### Biaxial strain in the (0001) plane as a means of setting the refractive index of HfS2 (CdI2 type)

At which biaxial strain in the (0001) plane does the refractive index of HfS2 (CdI2 type) come to 3.05, within 0.01? This question is addressed by PBE+D3(BJ) calculations performed with VASP 6.6.1. No settings other than -0.8, 0, +0.8 and +1.6 % were included in the calculations.

A first run is performed at 0 % and gives 3.01.

The value is too low. Since one run alone does not show which way to proceed, a further run is made at +0.8 %, which yields 2.97.

From a linear estimate through the last two points, the target should lie at roughly -0.80 %. At -0.8 %, the closest available setting, we obtain 3.05.

Agreement with 3.05 is thus achieved within the tolerance, concluding the search after three runs.